# VZn2Al (P4/mmm): setting the density by biaxial strain in the (100) plane

The question is which biaxial strain in the (100) plane brings the density of VZn2Al (P4/mmm) to 6.68 g/cm³, within 0.01 g/cm³. Calculations with PBEsol in Quantum ESPRESSO 7.5 answer it. The set of possible settings is limited to -3, -2, -1 and 0 %.

The first run, at -1 %, gives 6.50 g/cm³.

So far the result is too low. Since stretching a crystal usually lowers its density, the next setting is -3 %. It gave 6.68 g/cm³. This matches the target within the tolerance. The search ends here.